## Finding a crystal with a set longitudinal speed of sound among crystals that contain indium

Goal: find, among 12 crystals that contain indium, a crystal whose longitudinal speed of sound is 3.9 km/s give or take 0.1 km/s. Method: PET-OMat-S, code: UPET, one crystal per run.

The table below lists the mean atomic mass of each candidate, which is already known.

```
candidate    structure  mean atomic mass (u)
Ga2InSbP2         Imm2                    73
YAl2InN4         P-42m                    39
Al2InSbP2        I-4m2                    59
ScIn2N3           P3m1                    53
Y2ScAl2InN6       C2/m                    40
Y3Sc2InN6         P3m1                    46
AlInSbN           P3m1                    69
MnInNiCu        P4/mmm                    73
In2AuSb3         P-3m1                   132
Ga2InSbAs2        P3m1                    88
Ga4InN5           R-3m                    46
AlGa2InSb4          Cm                    96
```

Earlier results for crystals that contain indium show that those with a higher mean atomic mass mostly have a lower longitudinal speed of sound. We use this to guide the choice among the candidates. We begin with In2AuSb3 and obtain 2.7 km/s. To bring the value up we choose a lower mean atomic mass: AlGa2InSb4 has 96 u and gives 3.9 km/s. This is close enough to the target of 3.9 km/s, and the search ends with this crystal after two runs.